## Tuning the lattice parameter a of In4Se3S (Pm) through the share of Se replaced by Te

To find the share of Se replaced by Te that brings the lattice parameter a of In4Se3S (Pm) to 7.120 Å within 0.020 Å, a series of PBE+D3(BJ) calculations was run in the unnamed code. Calculations are, however, available only at 0, 33.3, 66.7 and 100 %, so the answer must be drawn from these settings alone.

Starting at 0 %, one obtains 6.922 Å. At the extreme setting tried first, the value came out too low. This leaves only the settings on one side of it, and of these 33.3 % is the next to be tried, yielding 7.039 Å. Taking the last two results to lie on a straight line gives an estimate of about 56 %, and the run is made at the nearest available setting, 66.7 %. It gives 7.124 Å. The result lies within the tolerance, so no further runs are needed.